**Selection among crystals that contain hafnium by minimum direct gap**

Here the aim was a minimum direct gap of 3.121 eV, within 0.080 eV, among 14 crystals that contain hafnium. Each candidate was calculated in turn at the r2SCAN+rVV10 level in VASP. The mean nearest-neighbour distance of each candidate, known from earlier calculations, is listed in the following table.

```
candidate   structure  mean nearest-neighbour distance (Å)
HfSeS              Pm                                 2.58
MgHfGe2O5        P3m1                                 2.01
Sr2HfTiO6      P4/mmm                                 2.14
HfPtSe2S2        P3m1                                 2.51
HfSe2        P6_3/mmc                                 2.69
HfNCl            R-3m                                 2.31
Hf2TiS6         P-31m                                 2.47
HfS2             R-3m                                 2.54
Hf2SiSnO8        Immm                                 1.90
HfSnS4          P-3m1                                 2.55
HfPt2SnSe8       P2/m                                 2.56
Zr3HfSe8        P-4m2                                 2.67
HfSnO4         Pmn2_1                                 2.06
HfPtSe2S2        P2/m                                 2.48
```

The choice of the next candidate was based on earlier results for crystals that contain hafnium, in which a larger mean nearest-neighbour distance mostly accompanies a smaller minimum direct gap. With HfS2 as the first candidate, the minimum direct gap is 2.157 eV. Next, HfNCl was chosen for its smaller mean nearest-neighbour distance of 2.31 Å, since the previous value was too low. It yields 2.874 eV. From the last two results, a straight line meets the target at a mean nearest-neighbour distance of roughly 2.23 Å. Among those left, Sr2HfTiO6 is nearest with 2.14 Å, and its result is 2.973 eV. The result falls short of the target. Moving to a smaller mean nearest-neighbour distance, we calculated HfSnO4 (2.06 Å) and obtained 3.098 eV. With this result within the tolerance, the crystal meets the target of 3.121 eV, and no further candidates were examined.